To find a crystal among 11 crystals that contain oxygen with a band gap of 2.7 eV (within 0.1 eV), I calculated candidates one at a time using SCAN in VASP. The crystal structures had been relaxed with r2SCAN+rVV10 before these calculations. The mean atomic mass is already known for every candidate, as listed below.

| candidate | structure | mean atomic mass (u) |
|---|---|---|
| PbO | P4/nmm | 111.60 |
| SrSnBr2O2 | P4mm | 66.36 |
| SrPbO2 | P4mm | 81.70 |
| ZnWO4 | I4_1/a | 52.20 |
| CdSnO2 | Pmn2_1 | 65.78 |
| Cr2SI2O | Pmm2 | 67.64 |
| Sr3PbO4 | I4mm | 66.76 |
| BiFeO3 | P4mm | 62.56 |
| ZnSeO4 | I4_1/a | 34.72 |
| BaSnBr2O2 | P4mm | 74.64 |
| NiH2O2 | P-3m1 | 18.54 |

Among crystals that contain oxygen, a higher mean atomic mass mostly goes with a smaller band gap, at least in earlier results. That is a useful guide here.

I began with ZnWO4 and got a band gap of 2.3 eV. To bring the value up, ZnSeO4 is next, as its mean atomic mass is lower (34.72 u). The result is 2.7 eV. This crystal matches 2.7 eV within tolerance, which ends the search.